# Ti5Te2Se2 (C2/m): mean nearest-neighbour distance against biaxial strain in the (100) plane

For Ti5Te2Se2 (C2/m), the mean nearest-neighbour distance depends on the biaxial strain in the (100) plane. This search finds the biaxial strain in the (100) plane that gives a mean nearest-neighbour distance of 2.609 Å, within 0.001 Å. The calculations are done with PBEsol in the unnamed plane-wave code. The available settings are limited to -3.6, -2.4, -1.2 and 0 %.

The starting setting is 0 %. The calculated value there is 2.616 Å. The value so far is too high. Since stretching a crystal usually moves its atoms apart, the next setting is taken from the side this points to. That setting is -2.4 %. It gives 2.599 Å. The linear estimate through the two latest points is -1.0 %. Rounded to an available setting, this is -1.2 %. The calculation there gives 2.609 Å. The result matches the target of 2.609 Å within the tolerance. No further runs are needed.